Which of 11 crystals that contain tungsten has an effective electron mass of 1.140 mₑ, within 0.020 mₑ? The effective electron mass is computed one candidate at a time with PBEsol in GPAW 26.7.0. Here are the candidates with their band gap, taken from earlier calculations:

| candidate | band gap (eV) |
|---|---|
| Cu2WSnO6 (R-3) | 0.6 |
| Sr2MgWO6 (I4/m) | 3.0 |
| Ba2CaWO6 (I4/m) | 2.9 |
| LiLaW2Se8 (I-4) | 0.4 |
| ZrWMoO8 (Cm) | 2.8 |
| ZrCu2WO6 (R-3) | 0.5 |
| Ca3WO6 (R-3) | 3.4 |
| HfCu2WO6 (R-3) | 0.5 |
| WN2 (Fd-3m) | 0.7 |
| Ba2SrWO6 (R-3) | 3.0 |
| BaCdWMoO8 (I-4) | 2.6 |

The choice uses a trend from earlier results for crystals that contain tungsten: where the band gap is larger, the effective electron mass is mostly larger too. First up: ZrWMoO8, giving 0.847 mₑ. Too low. A larger band gap should help, so the next candidate is Ca3WO6, with a band gap of 3.4 eV. It gives 1.543 mₑ. Above the target. A smaller band gap is tried with Ba2CaWO6 (2.9 eV), which gives 0.813 mₑ. Fell short. Next, Sr2MgWO6, whose band gap is larger at 3.0 eV, gives 1.145 mₑ. It matches 1.140 mₑ, which ends the search after four runs.